Using WC in SIESTA, we looked for the share of N replaced by As at which the lattice parameter a of Al2Ga3InN6 (Cm) comes to 20.5968 Å, allowing a deviation of 0.2000 Å. The available runs are restricted to 0, 33.3, 66.7, 83.3 and 100 %, and intermediate settings were not computed.

The search began at 33.3 %, where the value is 18.2897 Å. The value is below the target, but a single run gives no direction, so we tried 66.7 % next and obtained 19.5911 Å. The last two runs, joined by a straight line, suggest roughly 93 %, and the nearest setting we could use, 100 %, yields 21.1738 Å. A linear estimate from the last two runs points to about 88 %. We used 83.3 %, as near to this as possible, and found 20.5944 Å. This is within the tolerance, which ends the search after four runs.

For reference, the runs just described are summarised below in the order in which they were performed.

| share replaced (%) | a (Å) |
|---|---|
| 33.3 | 18.2897 |
| 66.7 | 19.5911 |
| 100 | 21.1738 |
| 83.3 | 20.5944 |